PBEsol calculations with GPAW locate the biaxial strain in its plane giving MoS2 (single layer) a band gap of 1.62 eV (tolerance 0.01 eV). The accessible settings are restricted to 0, +0.5, +1 and +1.5 %.

A first calculation at 0 % yields 1.79 eV. The first run, at an extreme setting, gave a value too high, so only settings on one side remain. +0.5 % is next and gives 1.73 eV. From a straight line through the last two points, the target lies near +1.42 %. The run at +1.5 %, closest to it, yields 1.51 eV. Linear estimation puts the target at about +1.00 %. The nearest setting available is +1 %, giving 1.63 eV. With this result within tolerance, the search for 1.62 eV ends.

Below, each run is listed in the order in which it was made.

```
strain (%)  band gap (eV)
0                    1.79
0.5                  1.73
1.5                  1.51
1                    1.63
```